At which share of As replaced by P does the density of In2BAs3 (Imm2) come to 5.2 g/cm³, within 0.1 g/cm³? We run PET-OMAD-S calculations in UPET to find out. At present the workflow accepts just the settings 0, 16.7, 50, 83.3 and 100 %.

We start at 0 % and get 5.7 g/cm³. At the outermost setting the first run gives a value that is too high. The remaining candidates all lie on one side, and the next run, with 50 %, gives 5.2 g/cm³. The result matches 5.2 g/cm³ within the tolerance, and the search stops after two runs.